Finding the biaxial strain in the (001) plane at which ZrHfO4 (P-4m2) reaches a target maximum zone-centre phonon frequency without LO shift

The question for ZrHfO4 (P-4m2) is this: at which biaxial strain in the (001) plane does its maximum zone-centre phonon frequency without LO shift come to 634.3 cm⁻¹, within 2.0 cm⁻¹? Calculations with PBEsol in VASP will tell us. Here the choice is limited: a run can be performed at 0, +1.5, +3 and +4.5 %, and at no other setting.

We begin at 0 %, where the calculation yields 656.0 cm⁻¹. A value that is too high at an end of the range tells us which way to go, since settings exist on one side only. The next step is +1.5 %, and this run gives 642.8 cm⁻¹.

The straight line through the two most recent runs crosses the target at about +2.5 %. Taking the closest available setting, +3 %, we find 633.9 cm⁻¹. This meets the target of 634.3 cm⁻¹ within the tolerance, which brings the search to an end.

The following table brings together the runs from the preceding discussion, arranged in the order in which they were done.

| strain (%) | max. phonon at Γ, no LO shift (cm⁻¹) |
|---|---|
| 0 | 656.0 |
| 1.5 | 642.8 |
| 3 | 633.9 |